## Searching crystals that contain gallium for a chosen volume per atom

Among 16 crystals that contain gallium, which one has a volume per atom of 24.07 Å³ (within 0.80 Å³)? We compute candidates singly with SevenNet-l3i5+D3(BJ) in SevenNet. The mean atomic mass is known beforehand for every candidate, as the table shows.

```
candidate     structure  mean atomic mass (u)
GaInSb2           P-4m2                 107.0
AlGa2As3          I-4m2                  65.2
ScGa2InO6            R3                  39.5
LiGaSeS      I2_12_12_1                  46.9
Ga2CS               R3m                  45.9
Al4GaAs2P3           P1                  42.0
AlGaO3              R3c                  28.9
Al2Ga6TeSe7        P3m1                  72.0
Ga2TeSe2             P1                  85.0
Ga2AsP            P-4m2                  61.3
AlGa2InS6            R3                  47.4
GaNO4               I-4                  24.6
GaSe                R3m                  74.3
YGaN2              C2/m                  46.7
GaCuTeSe     I2_12_12_1                  85.0
Al2GaIn3Sb6          Cm                  99.9
```

Among crystals that contain gallium, a higher mean atomic mass mostly goes with a larger volume per atom, according to earlier results. This guides our choice of candidates.

We start with AlGa2InS6, which gives 18.92 Å³.

Since the value is too low, we choose Ga2AsP, with a higher mean atomic mass of 61.3 u, and obtain 21.38 Å³.

A linear estimate from the last two results suggests a mean atomic mass of roughly 76.5 u. The closest remaining candidate is GaSe (74.3 u), which yields 24.54 Å³.

The result satisfies the target 24.07 Å³, so the search ends here. It takes three runs.